At what pressure does the lattice parameter a of GaAlP2 (P3m1) reach 3.8139 Å, to within 0.0010 Å? We answer this with calculations using SevenNet-l3i5+D3(BJ) in SevenNet. We can carry out runs at 0, 0.5, 1, 1.5 and 2 GPa and at no other settings.

We begin at 0 GPa and obtain 3.8430 Å.

So far the value is too high. Physics gives a clear hint here: pressure usually shortens the lattice parameters. Following that hint, we move to 1 GPa and obtain 3.8279 Å.

A linear estimate from the last two runs puts the target near 1.93 GPa. The nearest setting we can use is 2 GPa, and it gives 3.8138 Å.

This meets the tolerance, and no further runs are needed.